On the strain along [001] under uniaxial stress required for a given Fermi velocity in TiRh (P4/mmm)

Using VASP 6.6.1 and TM, a series of runs was performed on TiRh (P4/mmm) to locate the strain along [001] under uniaxial stress at which its Fermi velocity equals 3.352 ×10⁵ m/s within 0.010 ×10⁵ m/s. Only the following settings can be computed: -3, -1.5, 0, +1.5 and +3 %.

A first calculation at 0 % gives a value of 3.461 ×10⁵ m/s. A second run at -1.5 % is needed to find the direction, since the value so far is too high. It returns 3.405 ×10⁵ m/s. The last two runs, joined by a straight line, point to approximately -2.9 %. At -3 %, the closest available setting, the value is 3.347 ×10⁵ m/s. The tolerance is satisfied with this run, which concludes the search after three runs.